# Biaxial strain in the (10-10) plane as a control parameter for the density of HfZn2SnO6 (R3)

At which biaxial strain in the (10-10) plane does the density of HfZn2SnO6 (R3) reach 7.381 g/cm³, within 0.020 g/cm³? This section answers the question with MACE-MPA-0 calculations in MACE. Calculations are available only at -1.6, -0.8, 0, +0.8 and +1.6 %.

A first calculation at 0 % yields 7.303 g/cm³. So far the value is too low. It is known that stretching a crystal usually lowers its density. The next run accordingly used -1.6 % and obtained 7.463 g/cm³. A linear estimate from the last two runs places the target near -0.78 %. The closest setting that can be used is -0.8 %, and it yields 7.384 g/cm³. This meets the target 7.381 g/cm³ within the tolerance, and no further run is needed.

Every run mentioned above appears in the following table, ordered as the runs were carried out.

| strain (%) | density (g/cm³) |
|---|---|
| 0 | 7.303 |
| -1.6 | 7.463 |
| -0.8 | 7.384 |